For Zr2HfTaN4 (P3m1) I look for the biaxial strain in the (0001) plane that brings the mean nearest-neighbour distance to 2.2205 Å, give or take 0.0009 Å, using PET-OMAD-S in UPET. Runs are possible at -1.5, -1, -0.5 and 0 % only, so I have to work with those points.

I start at 0 %, which gives 2.2223 Å. Stretching a crystal usually moves its atoms apart. With the current value too high, that points me to -1 %, and the run there gives 2.2140 Å.

The results at -1 % and 0 % bracket the target. I try -0.5 %, in between, and get 2.2180 Å. No setting reaches 2.2205 Å within the tolerance. The neighbouring settings -0.5 % and 0 % give results on either side of it, but neither is close enough. The closest is 0 %, at 2.2223 Å. A straight line between the two results reaches 2.2205 Å at about -0.21 %.